Which of 14 crystals that contain antimony has a density of 9.6 g/cm³, within a tolerance of 0.1 g/cm³? To answer this, the density of individual candidates is calculated in turn with rev-vdW-DF2 in VASP.

The table below gives the mean atomic mass of the candidates, known before the search begins.

| candidate | structure | mean atomic mass (u) |
|---|---|---|
| B2SbN3 | P3m1 | 30.90 |
| PdSb2S6 | C2/m | 60.26 |
| GaSbTeSe2 | Cm | 95.41 |
| ScBSb2 | Pmma | 74.82 |
| MoSbBr | P-6m2 | 99.20 |
| BiSb3Te4Se2 | Pm | 124.26 |
| CdSiSbCl | P3m1 | 74.43 |
| VGe2SbTe5 | P3m1 | 106.22 |
| VSn2SbO6 | Amm2 | 50.61 |
| WSbBr | P-6m2 | 128.50 |
| Ge2Sb4Te5Se3 | Cm | 107.66 |
| Sb2AsO2 | C2/m | 70.09 |
| Ga2SbI | P-6m2 | 97.03 |
| GeBiSb3S7 | P3m1 | 72.61 |

The choice of candidates draws on earlier results for crystals that contain antimony, which indicate that a higher mean atomic mass mostly goes together with a higher density. As the first candidate, GaSbTeSe2 is calculated, yielding a density of 6.0 g/cm³. This value is too low, so a crystal with a higher mean atomic mass is considered next: WSbBr, whose mean atomic mass is 128.50 u. It gives 9.6 g/cm³. This crystal is therefore the one that was sought, and the search ends after two runs.